## The effective electron mass across crystals that contain sodium: a search for one value

We search 10 crystals that contain sodium for an effective electron mass of 0.488 mₑ, within 0.010 mₑ, calculating one candidate at a time with PBE+D3(BJ) in Quantum ESPRESSO.

The next table collects the minimum direct gap for each candidate, as found in earlier calculations.

\begin{tabular}{lrr}
\hline
candidate & structure & minimum direct gap (eV) \\
\hline
NaSbTe2 & P3m1 & 0.496 \\
NaAuICl & Pmm2 & 1.275 \\
Na4SrSe2F2 & P4/mmm & 1.546 \\
RbNaI2O8 & R3m & 2.435 \\
NaBiO2 & P4mm & 1.262 \\
NaI & rock salt & 3.779 \\
Na4SrTe2F2 & P4/mmm & 0.841 \\
Na2CuBr2Cl & P3m1 & 1.581 \\
Na4SrS2F2 & P4/mmm & 1.813 \\
NaH & rock salt & 4.767 \\
\hline
\end{tabular}

For crystals that contain sodium, earlier results link a larger minimum direct gap to a larger effective electron mass in most cases. We let this steer the search. First we calculate NaBiO2, which gives an effective electron mass of 0.315 mₑ. That is too low, so we turn to a crystal with a larger minimum direct gap: RbNaI2O8, with 2.435 eV. It gives 0.878 mₑ. A straight line through the last two results puts the target at a minimum direct gap of about 1.622 eV. Of the candidates left, Na2CuBr2Cl comes nearest (1.581 eV), and it gives 0.312 mₑ. Linear estimate: a minimum direct gap of about 1.847 eV. Among the remaining crystals, Na4SrS2F2 (1.813 eV) comes nearest, and its result is 0.493 mₑ. This crystal meets the requirement, and we end the search.